Search for a specified minimum direct gap among crystals that contain gallium

The objective is to find, among 11 crystals that contain gallium, a crystal whose minimum direct gap is 3.15 eV within 0.04 eV. Each candidate is calculated separately with PBE+D3(BJ) in GPAW 26.7.0. Values of the volume per atom from earlier calculations are available for all candidates and are tabulated below.

```
candidate    structure  volume per atom (Å³)
Ga6In2Se5S3       P3m1                24.586
Al2GaAs2P        I-4m2                22.045
GaAlAs2          P-4m2                22.996
Ga2HgSe4           I-4                25.687
Ga8TeSe7          P3m1                25.277
Ga8Te3Se3S2         Cm                26.080
AlGaTe2           P3m1                30.043
Ga4TeSe2S         P2/m                25.251
Ga8Te3Se3S2         Pm                25.895
LiGaCl4           C2/m                20.861
Ga3InTe4          P3m1                30.990
```

Within crystals that contain gallium, earlier results show a smaller minimum direct gap for most of those with a larger volume per atom. This serves as a guide in choosing among the candidates. The search begins with AlGaTe2. Its minimum direct gap is calculated as 0.99 eV. With the result too low, a candidate with a smaller volume per atom is selected, namely LiGaCl4 at 20.861 Å³. It yields 3.17 eV. The search concludes with LiGaCl4, whose value of 3.17 eV is within tolerance of the target of 3.15 eV.